Using PBE in the unnamed plane-wave code, runs at several settings of the pressure are made until the volume per atom of Mg2Si (Fm-3m) lies within 0.20 Å³ of 19.28 Å³. The available settings are limited to -2, -1, 0, 0.9, 2.1, 4.5, 9, 15, 22.5 and 30 GPa.

The search begins at 9 GPa, with a result of 18.89 Å³. The value so far is too low. Since pressure lowers the volume per atom, the next setting is 4.5 GPa, which gives 19.99 Å³. Since 19.28 Å³ falls between the results for the neighbouring settings 4.5 GPa and 9 GPa, and neither result is within the tolerance, no setting is accepted. The closest is 9 GPa, with 18.89 Å³. A straight line through both results meets the target at about 7.40 GPa.